This section looks for the biaxial strain in the plane normal to [001] that gives TiSi2 (Cmcm) a volume per atom of 15.4 Å³, within 0.1 Å³. All runs use PBE in the unnamed code. Calculations are available only at -1.46, 0, +2.29 and +4.8 %.

At 0 %, the first run gives 14.3 Å³. A result that is too low calls for a change of setting. The change is chosen because stretching a crystal usually gives it more volume. +2.29 % is taken next. It yields 14.8 Å³.

A linear estimate from the last two runs puts the target near +5.0 %. The closest setting that can be used is +4.8 %. The run there gives 15.4 Å³. The result matches the target of 15.4 Å³ within the tolerance. No further run is needed.

The following table repeats the runs from the text. Their order matches the order in which they were made.

```
strain (%)  volume per atom (Å³)
0                           14.3
2.29                        14.8
4.8                         15.4
```